# Finding the biaxial strain in the (001) plane that gives Zn3SO2 (Cmc2_1) the wanted volume per atom

The goal is a volume per atom of 14.690 Å³ for Zn3SO2 (Cmc2_1), within 0.010 Å³. We vary the biaxial strain in the (001) plane and calculate each setting with PET-OMat-S in UPET. We can run the calculations only at 0, +0.5, +1 and +1.5 %.

Our first run uses 0 % and returns 14.593 Å³. With the value too low, we turn to +0.5 %, because stretching a crystal usually gives it more volume. This run gives 14.683 Å³. The result falls within the tolerance, and we stop after two runs.